This part of the work searches over biaxial strain in the (100) plane for CaC2 (I4/mmm) until its density matches 2.235 g/cm³ to within 0.004 g/cm³, using PBEsol calculations in VASP 6.6.1. The available settings are 0, +0.8, +1.6 and +2.4 %, and nothing in between can be run.

Starting from 0 %, we get 2.293 g/cm³.

Our current value is too high, and stretching a crystal usually lowers its density. That tells us which side to search, so the next setting was +1.6 %, giving 2.237 g/cm³. We are now within the tolerance of the target, so no further runs are needed. In total the search took two runs.